We look for the strain along [010] under uniaxial stress at which the minimum direct gap of AlInS3 (Cm) reaches 2.77 eV, within 0.01 eV, and answer this with TASK calculations in GPAW. All structures have already been relaxed with PBE+D3(BJ), and we use them as they are. At present the workflow accepts just the settings -3, -2, -1 and 0 %.

At 0 %, the first calculation yields 2.98 eV. At the outermost setting the first run gives a value that is too high. The remaining candidates all lie on one side, and the next run, with -1 %, gives 2.84 eV. We move in the right direction but fall short, so the next run is at -2 %, further on. It yields 2.77 eV. This lies within the tolerance, and the search closes after three runs.